This workflow searches 9 crystals of space group R-3m that contain fluorine for a band gap of 4.1 eV, accepting results within 0.3 eV. Each candidate is calculated in turn with PBE in FLEUR. The geometries used here were obtained from an earlier relaxation with PBEsol. Below, the candidates are listed together with their mean atomic mass, which is known beforehand.

| candidate | mean atomic mass (u) |
|---|---|
| LiHF2 | 11.49 |
| Li3AgF4 | 25.59 |
| Na2BrF | 36.22 |
| SrCaF4 | 33.95 |
| Ag4AsF | 87.57 |
| InOF | 49.94 |
| Ni2PF | 41.84 |
| LuTeF | 107.19 |
| Na3Li2F5 | 17.78 |

Earlier results for crystals of space group R-3m that contain fluorine show that those with a higher mean atomic mass mostly have a smaller band gap, and this guides the choice of the next candidate. The first candidate is Ni2PF, with a calculated band gap of 0.0 eV. Too low. The next choice is LiHF2, whose mean atomic mass of 11.49 u is lower, and it yields 8.3 eV. Drawing a straight line through the two most recent results points to a mean atomic mass near 26.85 u. We therefore try Li3AgF4 (25.59 u) and obtain 2.3 eV. Linear estimate for the mean atomic mass at the target: about 21.36 u. Nearest remaining candidate: Na3Li2F5, at 17.78 u, giving 7.0 eV. After four runs, the workflow stops without finding a suitable crystal. The rule that guided the search, taken together with the values obtained, places the required mean atomic mass between 17.78 u and 25.59 u. No untried candidate lies within that interval. The nearest value came from Li3AgF4, with 2.3 eV.